The task: find the share of Hg replaced by Cd at which HgSe (zinc blende) has a volume per atom of 27.927 Å³, to within 0.020 Å³. We compute with Stillinger-Weber in LAMMPS. Runs are possible at 0, 25, 50, 75 and 100 %, and at no other setting.

We begin with 100 %. The result is 27.681 Å³. The run at the extreme setting returns a value below the target. This leaves settings on one side only, and the next candidate there is 50 %. It yields 27.915 Å³. The result meets the target 27.927 Å³ within the tolerance, and we stop here after two runs.